This section searches 13 films that contain platinum for one with a density of states near the Fermi level of 0.22 states/eV per atom, to within 0.02 states/eV per atom. Candidates are calculated one at a time with r2SCAN in VASP 6.6.1.

Earlier calculations give the mean nearest-neighbour distance for each candidate, as shown in the following table.

| candidate | crystal structure | film | mean nearest-neighbour distance (Å) |
|---|---|---|---|
| TiPtGe2(010) | Pmc2_1 | 6.4 Å | 2.5053 |
| MnPt(110) | P4/mmm | 10.1 Å | 2.6715 |
| Ag3Pt(311) | – | 10 Å, Pt at the surface | 2.7414 |
| CoPtO2(11-20) | R-3m | 5.6 Å | 1.8849 |
| CuPt2W(110) | P4/mmm | 5.9 Å | 2.6589 |
| PdPt(110) | P4/mmm | 17.5 Å | 2.7450 |
| Pt2Si(10-10) | P-62m | 22.5 Å | 2.4036 |
| CuPt(100) | C2/m | 10.6 Å | 2.5628 |
| YGaPt(10-10) | P-62m | 18.9 Å | 2.7386 |
| LaInPt(10-10) | P-62m | 19.8 Å | 2.9168 |
| Al3NiCuPt(110) | P4mm | 4.2 Å | 2.4832 |
| PtSn(10-10) | NiAs type | 7.1 Å | 2.6869 |
| Al3CuPt(11-20) | P3m1 | 4.2 Å | 2.5008 |

Among films that contain platinum, earlier results show that those with a larger mean nearest-neighbour distance mostly also have a higher density of states near the Fermi level. This trend guided the choice of candidates. As a starting point, LaInPt(10-10) is calculated, giving a density of states near the Fermi level of 0.74 states/eV per atom. As this is above the target, the next candidate is CuPt(100), whose mean nearest-neighbour distance of 2.5628 Å is smaller. Its calculation yields 0.79 states/eV per atom. For CuPt(100), the value moved away from the target rather than towards it. The mean nearest-neighbour distance therefore does not determine the outcome on its own, and the search goes on. Since the result lies above the target, the next candidate should have a smaller mean nearest-neighbour distance. This is Pt2Si(10-10), with 2.4036 Å, and its calculation gives 0.23 states/eV per atom. This value meets the target within the tolerance, so this crystal is the one being looked for.